### Tuning the transverse speed of sound of BaF2 (fluorite) by means of the pressure

The aim here is to find the pressure at which BaF2 (fluorite) has a transverse speed of sound of 2.13 km/s, within 0.01 km/s, using PBEsol calculations in Quantum ESPRESSO 7.5. No intermediate settings are available, as runs are limited to 0, 4, 8 and 12 GPa.

The first run, at 0 GPa, gives 2.27 km/s. The first run used a setting at the end of the available range, and its result was too high. Only settings on one side therefore remain, and the next to try is 4 GPa, which gives 2.22 km/s. A straight line through the last two runs reaches the target at about 11.2 GPa. The nearest available setting is 12 GPa, which gives 2.04 km/s. Drawing a straight line through the two most recent points suggests about 8.0 GPa. The closest setting that can be used is 8 GPa, yielding 2.14 km/s. The result is close enough to 2.13 km/s, and the search stops here after four runs.